# The ionisation energy of films with (11-20) faces that contain phosphorus and the search for a given value

The question was which of 10 films with (11-20) faces that contain phosphorus has an ionisation energy of 5.71 eV, within 0.02 eV. The ionisation energy had to be calculated with revTPSS in VASP for one candidate at a time. All structures had first been relaxed with PBEsol, and the calculations were made on those.

As a starting point, here are the band gaps of the candidates from earlier calculations.

```
candidate         crystal structure    film  band gap (eV)
Al2AsP(11-20)                   R3m  17.7 Å           0.99
In2AsP(11-20)                  P3m1   8.4 Å           1.47
Na4HgP2(11-20)                 R-3m   5.0 Å           0.98
AsP(11-20)                      R3m   9.1 Å           0.23
Ga5As4P(11-20)                  R3m   6.0 Å           0.18
AlBP2(11-20)                    R3m   3.5 Å           1.70
Al2InAsP2(11-20)               P3m1   8.0 Å           1.24
Cd2PI(11-20)                   P3m1   8.7 Å           1.53
Ga5As2P3(11-20)                 R3m   5.9 Å           0.25
In3AsP2(11-20)                 P3m1   8.4 Å           1.27
```

Among films with (11-20) faces that contain phosphorus, a larger band gap has mostly gone together with a higher ionisation energy in earlier results, and this guided the search. I began with In3AsP2(11-20), whose ionisation energy came out as 5.12 eV. That is too low, so I took a crystal with a larger band gap next: AlBP2(11-20), with a band gap of 1.70 eV. It gave 5.72 eV. That result identifies the crystal I was looking for, and no further candidates were examined.